# The share of As replaced by P at which Ga3CuAs2Te2 (P-4m2) reaches a chosen volume per atom

This section determines the share of As replaced by P for which Ga3CuAs2Te2 (P-4m2) attains a volume per atom of 24.969 Å³, to within 0.070 Å³, using r2SCAN calculations in VASP 6.6.1. Only the settings 0, 25, 50, 75 and 100 % are available for the runs.

As a starting point, a run at 25 % yields 24.608 Å³.
With the value below the target and only one run available, it is not clear in which direction to proceed, so the setting is tried at 75 % as well. This gives 23.896 Å³.
The last step went in the wrong direction, so the next run is made on the other side, at 0 %. It gives 24.976 Å³.
This is close enough to the target to end the search, which took three runs in total.